Our goal is to find, among 11 crystals that contain germanium, a crystal with a band gap of 0.606 eV, to within 0.100 eV. The band gap is calculated with GLLB-SC in GPAW, one candidate at a time. One thing to keep in mind is that the structures were relaxed with r2SCAN before these calculations were done. We don't have to calculate the mean atomic mass. It is already known for all candidates:

```json
[
  {"candidate": "SiGe", "structure": "Pmma", "mean atomic mass (u)": 50.36},
  {"candidate": "Ge3Te2Se", "structure": "P-3m1", "mean atomic mass (u)": 92.01},
  {"candidate": "Ge3SnO8", "structure": "C2/m", "mean atomic mass (u)": 38.72},
  {"candidate": "MgSiGeSnN4", "structure": "Cm", "mean atomic mass (u)": 37.47},
  {"candidate": "SiGe3O8", "structure": "P2/m", "mean atomic mass (u)": 31.16},
  {"candidate": "Si8Ge3Sn", "structure": "C2", "mean atomic mass (u)": 46.77},
  {"candidate": "Zn2GeSnO6", "structure": "R3", "mean atomic mass (u)": 41.81},
  {"candidate": "ZrSi3GeSnN8", "structure": "R3m", "mean atomic mass (u)": 34.21},
  {"candidate": "TiGeSn2Se4S4", "structure": "C2", "mean atomic mass (u)": 66.84},
  {"candidate": "Si7Ge", "structure": "I-42m", "mean atomic mass (u)": 33.65},
  {"candidate": "Li2CdGeS4", "structure": "Pmn2_1", "mean atomic mass (u)": 40.90}
]
```

For crystals that contain germanium, earlier results suggest that a higher mean atomic mass mostly goes with a smaller band gap. That tells us which candidate to try. Starting with Zn2GeSnO6, the band gap is 3.834 eV. Too high. Ge3Te2Se, whose mean atomic mass is 92.01 u, is higher in mean atomic mass and gives 0.632 eV. So this crystal is the one we wanted, and we are done.